Using PBEsol in VASP, we look for the biaxial strain in the (010) plane that brings the mean nearest-neighbour distance of TiMo2 (Fmmm) to 2.6844 Å, within 0.0020 Å. We're limited here, because the only settings available for a run are 0, +0.5, +1 and +1.5 %.

The first run is at 0 %, and it comes out at 2.6702 Å. What we have so far is too low. Physics helps here: stretching a crystal usually moves its atoms apart. Following that, the next setting is +1 %, and it gives 2.6978 Å. Following a straight line through the last two results lands us near +0.51 %. Running at the closest setting, +0.5 %, we get 2.6840 Å. That is close enough, and with three runs made the search is finished.